The question: which of 11 lead-doped crystals has a gap between filled and empty levels of 4.53 eV, within 0.20 eV? The gap between filled and empty levels is calculated with HSE06 in the unnamed plane-wave code, one candidate at a time.

For each candidate, earlier calculations provide the distance to the site's neighbours. These values are collected below.

```
candidate   crystal structure                      defect  mean distance to neighbours (Å)
GaCd2AgTe4              I-42m  Pb-doped, cell of 32 atoms                            2.980
GeNi2O4                spinel  Pb-doped, cell of 28 atoms                            2.040
HgS               zinc blende  Pb-doped, cell of 32 atoms                            2.810
GeO2                 P4_2/mnm  Pb-doped, cell of 24 atoms                            2.078
Ba2SnO4                I4/mmm  Pb-doped, cell of 35 atoms                            2.147
Sc4C3                   I-43d  Pb-doped, cell of 28 atoms                            2.325
Cu2AgPS4               Pmn2_1  Pb-doped, cell of 32 atoms                            2.758
ZnAg2SnS4               I-42m  Pb-doped, cell of 32 atoms                            2.509
SrCaSb                 I4/mmm  Pb-doped, cell of 30 atoms                            3.413
SiO2                   P3_221  Pb-doped, cell of 27 atoms                            2.008
Zn2AlCuTe4              I-42m  Pb-doped, cell of 40 atoms                            2.966
```

For lead-doped crystals, distance to the site's neighbours and gap between filled and empty levels tend to move in opposite directions. A larger distance to the site's neighbours mostly means a smaller gap between filled and empty levels. This trend steers the search.

Starting with Pb-doped Ba2SnO4, we obtain 3.86 eV.

The result is too low. Pb-doped SiO2 has a smaller distance to the site's neighbours, namely 2.008 Å. It comes out at 4.46 eV.

The target was 4.53 eV. This crystal meets it, so the search stops here.